### Finding the biaxial strain in the (100) plane that gives LaPd2Sb2 (P4/nmm) a chosen strain normal to the plane

Our task is to find the biaxial strain in the (100) plane at which LaPd2Sb2 (P4/nmm) has a strain normal to the plane of −1.429 %, within 0.100 %. Calculations with PBEsol, run in VASP, will answer it. Only the settings -1, -0.5, +0.5 and +1 % are open to calculation, and no values in between can be tried.

The first run, at +0.5 %, gives −0.707 %.

So far the value is too high. Physics gives a clear hint here: a crystal that is stretched in a plane usually gets thinner across it. Following that hint, we move to +1 % and obtain −1.418 %. This meets the tolerance, and no further runs are needed.